The question here is at which pressure the volume per atom of LaFeO3 (R-3c) reaches 12.195 Å³, within 0.020 Å³. I answered it with SevenNet-0 calculations in SevenNet. Only a fixed set of settings could be run, namely 0, 2, 4 and 6 GPa.

The starting point was 0 GPa, where the value came out as 12.510 Å³. The last result was too high, and because pressure lowers the volume per atom, the following run used 2 GPa. It returned 12.350 Å³.

From a straight line through the previous two runs, I estimated about 3.9 GPa. The nearest setting available was 4 GPa, where the value came out as 12.197 Å³. With this value inside the tolerance, I ended the search, having made three runs.